For Hf3TiO8 (Pmmm), the question is which pressure yields a lattice parameter c of 6.981 Å, within 0.002 Å. The answer is sought through PET-OMAD-S calculations performed with UPET. Only the settings 0, 1.5, 3 and 4.5 GPa are accessible to the calculations.

The first run, at 0 GPa, gives 7.009 Å.

At this stage the result is too high. It is known that pressure usually shortens the lattice parameters. The search therefore moves to 1.5 GPa, where the value is 6.995 Å.

The straight line through the previous two results meets the target at about 3.0 GPa. Taking the nearest available setting, 3 GPa, the value obtained is 6.982 Å.

This lies within the tolerance, and the search ends here.